# Finding the biaxial strain in the (100) plane that gives CsPbIBr2 (P4/mmm) its wanted maximum zone-centre phonon frequency without LO shift

Calculations with PBEsol in VASP tell us at which biaxial strain in the (100) plane the maximum zone-centre phonon frequency without LO shift of CsPbIBr2 (P4/mmm) equals 99.69 cm⁻¹ within 0.60 cm⁻¹. Only the settings -0.8, 0, +0.8 and +1.6 % are available for a run, and the search stays within them.

We start at 0 % and obtain 88.98 cm⁻¹.

The result lies below the target, and one run leaves the direction open. We therefore calculate at -0.8 % and find 99.45 cm⁻¹.

The result falls within the tolerance, which completes the search.